The aim is to identify, among 13 crystals that contain aluminium, a crystal with a minimum direct gap of 3.86 eV within 0.20 eV, calculating the minimum direct gap of one candidate after another with vdW-DF2 in SIESTA 5.4.2. All structures were first relaxed with PBE, and the properties were then calculated on those geometries.

The following table lists the candidates with the mean atomic mass of each, taken as known.

| candidate | mean atomic mass (u) |
|---|---|
| RbAlH4 (I-4m2) | 19 |
| AlInO3 (R3c) | 38 |
| KAlH4 (I-4m2) | 12 |
| NaAlH4 (I-4m2) | 9 |
| Al3GaSbAs2P (Amm2) | 57 |
| ZnAl4CdO8 (F-43m) | 30 |
| Al2GaBN4 (Pm) | 24 |
| AlTlH4 (I-4m2) | 39 |
| Al3In2BN6 (P3m1) | 34 |
| AlIn2BN4 (Cm) | 40 |
| Sc2Al3BN6 (P3m1) | 22 |
| Al2GaBP4 (Pm) | 32 |
| CsAlH4 (I-4m2) | 27 |

For crystals that contain aluminium, earlier calculations indicate that where the mean atomic mass is higher, the minimum direct gap is mostly smaller. This trend steers the search.

1. First to be calculated is RbAlH4, which comes out at 4.57 eV.
2. The value is too high, which points to a higher mean atomic mass. The next choice, Al2GaBN4 at 24 u, yields 3.92 eV.

With this the result falls inside the tolerance, which identifies the crystal that was looked for.